## Searching crystals of space group R3m for a crystal with a wanted minimum direct gap

Which of 14 crystals of space group R3m has a minimum direct gap of 1.421 eV, within 0.100 eV? We calculate the minimum direct gap one candidate at a time with BLYP in SIESTA 5.4.2. The geometries used here come from earlier relaxations with PBEsol.

Each candidate's mean atomic mass is already available, as shown below.

| candidate | mean atomic mass (u) |
|---|---|
| YSc3Ga3N7 | 37.93 |
| MgScGaO4 | 29.00 |
| SiC | 20.05 |
| Ti2NiPtGe2 | 82.46 |
| AlB4As4N | 38.39 |
| SiGe | 50.36 |
| AlB4P4N | 20.81 |
| YSc3Al3N7 | 28.77 |
| Ga2O3 | 37.49 |
| GaAlAs2 | 61.64 |
| AlB3P2N2 | 18.67 |
| ScZnGaO4 | 34.87 |
| SiSn | 73.40 |
| YSc3In3N7 | 47.59 |

We are guided by a trend from earlier results for crystals of space group R3m: a higher mean atomic mass mostly comes with a smaller minimum direct gap.

1. GaAlAs2 comes first, and its minimum direct gap is 0.872 eV.
2. The result is below the target. Next is SiGe, with a lower mean atomic mass of 50.36 u, giving 0.918 eV.
3. Since the value falls short, we try AlB4As4N, whose mean atomic mass is lower at 38.39 u. It gives 1.353 eV.

This crystal is the one we were looking for, and the search ends here after three runs.